**Mean nearest-neighbour distance of WSiC2 (Pmn2_1) as a function of biaxial strain in the (010) plane**

For WSiC2 (Pmn2_1), we look for the biaxial strain in the (010) plane that brings the mean nearest-neighbour distance to 1.932 Å, to within 0.001 Å, using PET-OMAD-S calculations in UPET. Runs can be done only at 0, +0.75, +1.5 and +2.25 %, and at no other settings.

We start at 0 %, which gives 1.917 Å. So far the result is too low, and stretching a crystal usually moves its atoms apart. That points to +1.5 %, and the run there gives 1.929 Å. The result moved toward the target without reaching it, so +2.25 % comes next. It gives 1.932 Å. That is within tolerance of the target, so the search stops here after three runs.